**Searching crystals of the CsCl type for a wanted degree of spin polarisation near the Fermi level**

Which of 9 crystals of the CsCl type has a degree of spin polarisation near the Fermi level of 43 %, within 3 %? To answer this, we run PBE calculations in SIESTA, one candidate at a time. The following table shows the volume per atom of the candidates, which earlier calculations provide.

```
candidate  volume per atom (Å³)
CoPt                     13.708
IrRu                     14.755
MnRh                     14.058
TiCu                     14.562
FeNi                     11.719
CoRu                     12.576
NbCo                     14.704
CoGe                     12.666
HfCo                     15.817
```

To choose the next candidate, I rely on earlier results for crystals of the CsCl type: those with a larger volume per atom mostly have a lower degree of spin polarisation near the Fermi level. The search opens with FeNi, which gives 80 %. Because the result is too high, we move to a larger volume per atom and choose CoGe (12.666 Å³). Its result is 28 %. A straight line through the last two results places the target at a volume per atom of about 12.393 Å³. Of the remaining candidates, CoRu comes closest (12.576 Å³), and it gives 43 %. The result falls within the tolerance, so this is the crystal the search is after.